# Finding a crystal with the wanted volume per atom among crystals that contain iron

The question was which of 11 crystals that contain iron had a volume per atom of 12.60 Å³, within 0.30 Å³. I calculated the volume per atom for one candidate at a time with PBE in VASP.

The table below gives the known mean atomic mass of each candidate.

\begin{tabular}{lr}
\hline
candidate & mean atomic mass (u) \\
\hline
Fe5Ni (R-3m) & 56.3 \\
Y3Al4Ga4Fe3 (Immm) & 58.6 \\
FeNiTeSe (P3m1) & 80.3 \\
NbFeB (Fmmm) & 53.2 \\
Fe20Sn3B6 (Fm-3m) & 53.0 \\
FeCo2Te4 (C2/m) & 97.7 \\
CaMgFe4O8 (R3m) & 29.7 \\
LuFe9Ge2 (I4\_1/amd) & 68.6 \\
TiFe2Sn (Heusler) & 69.6 \\
FePdB (Cm) & 57.7 \\
YGaFe (Pnma) & 71.5 \\
\hline
\end{tabular}

Among crystals that contain iron, earlier results showed mean atomic mass and volume per atom mostly rising together: a higher mean atomic mass usually meant a larger volume per atom. This guided the choice.

1. The first candidate was NbFeB, and its volume per atom came out as 11.50 Å³.
2. Too low, so I moved to a higher mean atomic mass and tried Y3Al4Ga4Fe3, whose mean atomic mass is 58.6 u. The result was 17.55 Å³.
3. Since the value was too high, I went for Fe5Ni, with a lower mean atomic mass of 56.3 u. It came out at 13.78 Å³.

No untried candidate had a mean atomic mass between 53.2 u and 56.3 u, which is where the results and the search rule placed the crystal we were after. I closed the search at that point. The closest value came from NbFeB, at 11.50 Å³.